**LiInO (P4/mmm): density as controlled by biaxial strain in the (001) plane**

The question addressed here is what biaxial strain in the (001) plane gives LiInO (P4/mmm) a density of 5.75 g/cm³, to within 0.01 g/cm³. Each step is a calculation with PBEsol, carried out in SIESTA 5.4.2. The available settings are limited to -2.25, -1.5, -0.75 and 0 %.

The first run, at -2.25 %, gives 5.92 g/cm³. It is known that stretching a crystal usually lowers its density. As the value at this point was too high, -1.5 % was chosen next and returned 5.83 g/cm³. On a straight-line estimate the target falls at about -0.83 %, so the next run is at the nearest setting, -0.75 %. It gives 5.75 g/cm³. The result falls within the tolerance, which completes the search.